**Finding a wanted maximum gap near the Fermi level within point defects in crystals that contain scandium**

This search looked for a maximum gap near the Fermi level of 0.63 eV, within 0.07 eV, among 12 point defects in crystals that contain scandium. The maximum gap near the Fermi level was computed candidate by candidate with PBE in GPAW.

For reference, the candidates' changes in volume per atom from earlier calculations were as follows.

| candidate | crystal structure | defect | change in volume (%) |
|---|---|---|---|
| ScAl2InN4 | R3m | S-doped, cell of 32 atoms | 4.1 |
| YScInN3 | I4mm | 16.7% O | 1.7 |
| NaScCl4 | Pbcn | Se-doped, cell of 24 atoms | 1.0 |
| Sc3PO7 | R3m | 14.3% F | 5.3 |
| ScAl5N6 | R32 | 16.7% C | 2.8 |
| ScAlGa2N4 | P-42m | 25% C | 3.0 |
| ScAlGaInS6 | R3 | Sn-doped, cell of 40 atoms | 1.7 |
| YSc2InN4 | I-4m2 | Sn-doped, cell of 32 atoms | 0.3 |
| ScAlN2 | R-3m | Si-doped, cell of 28 atoms | -1.3 |
| ScSnSe2I | I-4m2 | Al-doped, cell of 25 atoms | -3.6 |
| ScInCu2O4 | P-3m1 | 12.5% Zn | 0.9 |
| ScTa2AlO8 | Imm2 | P-doped, cell of 36 atoms | 3.0 |

For point defects in crystals that contain scandium, earlier results indicated that the maximum gap near the Fermi level was mostly larger when the change in volume per atom was larger. Candidates were picked on that basis.

1. For Sc3PO7 with 14.3% F, the first candidate, the result was 3.73 eV.
2. Since the value exceeded the target, Si-doped ScAlN2 was chosen for its smaller change in volume per atom of -1.3 %. Its result was 0.81 eV.
3. The result lay above the target. The next candidate, Al-doped ScSnSe2I, had a smaller change in volume per atom (-3.6 %) and gave 0.63 eV.

This was the crystal sought, and the search for 0.63 eV ended after three runs.